For Si5Sn3 (Pm), the share of Sn replaced by Ge is varied until the volume per atom is within 0.200 Å³ of 25.794 Å³. The runs use PBE in VASP. Results can be obtained for 0, 33.3, 66.7 and 100 %, and for no setting in between or beyond.

A first run at 33.3 % yields 24.291 Å³.

The value is too low. A single run gives no direction, so a second run follows at 0 %, giving 25.721 Å³. With this result the target of 25.794 Å³ is met within the tolerance, after two runs in total.